Calculations with GLLB-SC, performed in GPAW, are used to determine the biaxial strain in the (0001) plane at which the band gap of LiGaS2 (P-3m1) equals 2.802 eV to within 0.008 eV. The crystal structures used in these calculations had previously been relaxed with PBEsol. Calculations are available only at the following settings: -3, -1.5, 0, +1.5 and +3 %.

At 0 %, the initial calculation yields 2.672 eV. The value is too low. Since one run alone does not indicate the direction, a further calculation is performed at -3 %. It yields 2.357 eV. The last two results, joined by a straight line, point to about +1.2 %. Calculation at the nearest available setting, +1.5 %, returns 2.800 eV. This agrees with the target of 2.802 eV within the tolerance, and the search ends after three runs.